This entry documents a search among 8 crystals that contain hydrogen for a minimum direct gap of 3.330 eV (tolerance 0.090 eV), evaluating candidates individually with LDA in FLEUR. The geometries used here were obtained from an earlier relaxation with PBE.

For every candidate, the mean atomic mass is available in advance, as shown here.

```
candidate         mean atomic mass (u)
CaHCl (P6_3/mmc)                 25.51
NaLi3H4 (Pmmm)                    5.98
TaNbH2O6 (R-3)                   37.19
LiMgH3 (R3c)                      6.85
NaH (rock salt)                  12.00
SrGaGeH (P3m1)                   57.75
CsH (CsCl type)                  66.96
InHF2 (P4/mmm)                   38.46
```

The choice of candidate is guided by earlier results for crystals that contain hydrogen: where the mean atomic mass is higher, the minimum direct gap is mostly smaller.

1. LiMgH3 is taken first. Its minimum direct gap comes out as 3.973 eV.
2. The value is above the target. Next comes a crystal with a higher mean atomic mass: NaH, at 12.00 u. Its result is 4.327 eV.
3. Contrary to the tendency assumed, NaH gives a result further from the target. Other factors besides the mean atomic mass evidently play a part. To bring the result down, a crystal with a higher mean atomic mass is chosen, namely CaHCl at 25.51 u, and it yields 3.356 eV.

The result is close enough to 3.330 eV, so this is the crystal that was looked for. The search took three runs.